Target: a volume per atom of 11.02 Å³ within 0.01 Å³ for Ta2Nb2CN3 (Cm). Variable: strain along [100] under uniaxial stress. Calculations: PET-MAD-S 1.6, UPET 0.3.1. Restriction: the setting is limited to -1.5, 0, +1.5 and +3 %.

Starting at 0 %: 10.96 Å³. Result so far: too low. Known relation: stretching a crystal usually gives it more volume. Next setting accordingly: +1.5 %. Value: 11.02 Å³. The target is 11.02 Å³, and this result is within the tolerance. Total: two runs.